Which of 12 crystals of space group P3m1 has a volume per atom of 22.9 Å³, within 0.6 Å³? The volume per atom is calculated with MS2 in GPAW 26.7.0, one candidate at a time.

For every candidate, the mean atomic mass is known in advance, as the table shows.

| candidate | mean atomic mass (u) |
|---|---|
| GaInAs2 | 83.6 |
| Ge5Sn | 80.3 |
| Cd3Te2Se | 111.9 |
| AlB2AsP2 | 30.9 |
| AlCuNF | 30.9 |
| GaInP2 | 61.6 |
| Si5Pb | 57.9 |
| SrAlGeH | 47.1 |
| Cd2TeSe | 107.8 |
| AlInAsP | 61.9 |
| Si5Sn | 43.2 |
| In3As2P | 87.5 |

Among crystals of space group P3m1, a higher mean atomic mass has mostly gone with a larger volume per atom in earlier results. That is used here to pick candidates.

The first candidate is Si5Sn, with a volume per atom of 22.2 Å³.

Too low, so the next pick has a higher mean atomic mass. That is SrAlGeH, at 47.1 u, and it comes out at 19.4 Å³.

The result for SrAlGeH moved away from the target, against the rule of thumb, so mean atomic mass is not all that counts. The search goes on. Since the value falls short, we turn to AlInAsP, with a higher mean atomic mass of 61.9 u. The result is 24.1 Å³.

Using a linear estimate, a mean atomic mass of about 58.1 u should hit the target. The best match left is Si5Pb, with 57.9 u, and its result is 22.7 Å³.

That matches 22.9 Å³ closely enough, so this crystal is the one.